The aim is to find the pressure for which Co3RuSi8 (R-3m) has a mean nearest-neighbour distance of 2.2755 Å, to within 0.0010 Å. Calculations with PBEsol, carried out in CP2K, serve this purpose. For this purpose, computations are limited to the values 0, 2, 4, 6 and 8 GPa.

The search begins at 0 GPa, where the result is 2.2984 Å.

It is known that pressure usually brings the atoms closer together. As the value at this stage is too high, the search proceeds to 2 GPa, which gives 2.2905 Å.

Drawing a straight line through the two most recent runs gives an estimate of about 5.8 GPa. Of the available settings, 6 GPa lies nearest, and the run there gives 2.2756 Å.

The target of 2.2755 Å is met at 6 GPa, where the result is 2.2756 Å. In all, three runs were made.